For Zn3CdTeSe3 (Pmm2), we seek the share of Se replaced by S giving a lattice parameter b of 4.10 Å, with a tolerance of 0.01 Å, from PBE calculations carried out in VASP. Calculations are available only at 0, 33.3, 66.7, 83.3 and 100 %.

At 100 %, the first calculation yields 4.07 Å. Starting from an extreme setting, the first run fell short of the target. With one side of the range excluded, 66.7 % was chosen next and gave 4.12 Å. From the last two runs, a linear estimate puts the target at about 80 %. The closest available setting is 83.3 %, which gives 4.10 Å. The target of 4.10 Å is thus met within the tolerance, and the search stops here.